The task is to find the biaxial strain in the (0001) plane that brings the minimum direct gap of MoSeS (P6_3mc) to 1.500 eV, within 0.010 eV, with LDA calculations in Quantum ESPRESSO. Runs could be performed at 0, +0.75, +1.5 and +2.25 % and at no other settings.

The first run, at 0 %, gives 1.656 eV. The first run, at the extreme end of the available settings, gives a value above the target, so only the settings on one side remain. The next is +0.75 %, which gives 1.573 eV. A linear estimate from the last two runs puts the target near +1.41 %. The closest setting available is +1.5 %, which gives 1.495 eV. This falls within the tolerance, which concludes the search.

The table below summarizes every run, arranged in the sequence in which it was performed.

| strain (%) | minimum direct gap (eV) |
|---|---|
| 0 | 1.656 |
| 0.75 | 1.573 |
| 1.5 | 1.495 |